We look for the strain along [100] under uniaxial stress at which SiO2 (rutile) has a minimum direct gap of 4.92 eV, within 0.01 eV, using PBEsol in FLEUR MaX-R8.1. The crystal structures were relaxed beforehand with PBE. We can run the calculations at -1.6, -0.8, 0, +0.8 and +1.6 %, and at no other settings.

The search begins with a run at +0.8 %, which gives 4.96 eV. Too high so far, and with one point the direction is unknown. The run at 0 % gives 4.99 eV. A linear estimate from the last two runs puts the target near +1.87 %. We run at +1.6 %, the closest setting available, and get 4.92 eV. The result lies within the tolerance, and the search is done after three runs.